### The pressure at which LiRh2As (Heusler) reaches a chosen density

We look for the pressure that brings the density of LiRh2As (Heusler) to 9.239 g/cm³, allowing a deviation of 0.030 g/cm³. The runs are optB88-vdW calculations carried out in VASP. Calculations are available only at 0, 3, 6 and 12 GPa, so the answer has to be chosen from among these settings.

The first run, at 0 GPa, gives 9.088 g/cm³.

As the value we have is too low, we use the fact that pressure raises the density to decide where to go next. This points to 3 GPa, for which the calculation gives 9.248 g/cm³.

Since this lies within the tolerance of the target value, we stop here, having made two runs in total.

By interpolation between the runs, the exact target of 9.239 g/cm³ corresponds to about 2.83 GPa.